The goal is a mean nearest-neighbour distance of 2.4954 Å for Ag (fcc), give or take 0.0200 Å. The question is what share of Ag replaced by Co gets there. We use EAM calculations in LAMMPS to find out. Runs were possible at a fixed set of settings only. These were 0, 25, 50 and 100 %.

We start at 50 %. The result is 2.7200 Å. That is too high. One run does not show which way to go, so we try 100 %. It gives 2.5093 Å. This is close enough to the target of 2.4954 Å. The search stops after two runs.